The question for HfPbO3 (cubic perovskite) is this: at which pressure does its density come to 10.884 g/cm³, within 0.040 g/cm³? Calculations with SevenNet-l3i5 in SevenNet 0.13.0 will tell us. The only settings at which we can run the calculation are 0, 4, 8 and 16 GPa.

We begin at 0 GPa, where the calculation yields 10.034 g/cm³. So far the result is too low. Physics tells us that pressure raises the density, and following that hint we move to 8 GPa, where the value comes out at 10.486 g/cm³.

A linear estimate from the last two runs places the target near 15.0 GPa. The nearest setting we can use is 16 GPa, and there the calculation gives 10.884 g/cm³. The result therefore lies close enough to the target of 10.884 g/cm³, and we stop after three runs.